### Choosing the biaxial strain in the (001) plane that gives InP (zinc blende) its target minimum direct gap

Find the biaxial strain in the (001) plane that brings the minimum direct gap of InP (zinc blende) to 1.358 eV within 0.005 eV. Calculations use HSE06@PBE in GPAW 26.7.0. Structural relaxation had been carried out beforehand with PBEsol. Calculations can only be run at the following settings: -1.5, -0.75, 0, +0.75 and +1.5 %.

Starting at 0 %, the calculation gives 1.332 eV. The result is too low. To find the direction a second run is needed: at +1.5 % it gives 1.146 eV.

That was the wrong way. Going to the other side, at -0.75 %, gives 1.346 eV. The last step went the right way but not far enough, so we go on to -1.5 %. It gives 1.358 eV. This is within the tolerance of the target, so the search ends here.

The table below lists every run described above, in the order in which it was carried out.

```
strain (%),minimum direct gap (eV)
0,1.332
1.5,1.146
-0.75,1.346
-1.5,1.358
```